Calculations with PBEsol in ABINIT are used to determine the biaxial strain in the (111) plane at which FeO (rock salt) attains a density of 6.211 g/cm³, to within 0.006 g/cm³. The calculations, however, can be carried out only at the settings 0, +0.8, +1.6 and +2.4 %, and the answer must therefore be sought among these values.

Starting at +1.6 %, one obtains 6.199 g/cm³. It is known that stretching a crystal usually lowers its density. With the current value too low, this fixes the side on which the search must continue, and the run with +0.8 % returned 6.227 g/cm³. With +0.8 % and +1.6 % adjacent among the available settings and their results lying on opposite sides of 6.211 g/cm³, no setting remains that could satisfy the tolerance. The nearest result, 6.199 g/cm³, comes from +1.6 %. A linear estimate between the two suggests that the target would be met at about +1.26 %.